Sought is the share of O replaced by S at which NbO2 (Cm) has a maximum instantaneous d-shell moment of 1.55 μB, within 0.01 μB. Calculations with PBEsol+DMFT in w2dynamics are used. The crystal structures were relaxed with r2SCAN+D3(BJ) before these calculations. The calculations assume a paramagnet at 600 K. Results can be obtained at 0, 25, 50, 75 and 100 % and at no intermediate or additional settings.

A first run is made at 75 %, giving 1.65 μB. Too high. A second run at 50 % is needed to establish the direction and gives 1.59 μB. The linear estimate based on the last two runs is 33 %. Taking the nearest available setting, 25 %, yields 1.55 μB. Since the target is reached within the tolerance, the search is complete.